Our goal is to find, among 12 crystals that contain indium, a crystal with an effective electron mass of 0.35 mₑ, to within 0.01 mₑ. The effective electron mass is calculated with PBEsol in VASP, one candidate at a time.

Each candidate's minimum direct gap is already known from earlier calculations, and the table collects them:

```
candidate    structure  minimum direct gap (eV)
AlIn2N3           C2/c                    1.196
Sc3GaIn3N7         R3m                    0.871
ZnIn2Te2Se2         C2                    0.589
ScInO3            C2/m                    2.938
Li2GaInO4         P2/m                    2.812
Y2GaInN4           R3m                    1.172
Sc2AlInN4         Pmmm                    0.777
GaInS3             R3c                    0.523
YScInN3           Cmmm                    0.506
In2Sb2Te3S3         Cm                    0.682
KInSe2          I4/mcm                    1.737
AlGa4In2P7        Imm2                    1.250
```

Earlier results give a useful rule for crystals that contain indium: where the minimum direct gap is larger, the effective electron mass is mostly larger as well. We let this guide the choice.

1. We begin with GaInS3. The calculation gives 0.07 mₑ.
2. With the value below the target, Li2GaInO4 is tried next for its larger minimum direct gap of 2.812 eV. The result is 0.35 mₑ.

This is the crystal we were looking for, so the search ends here.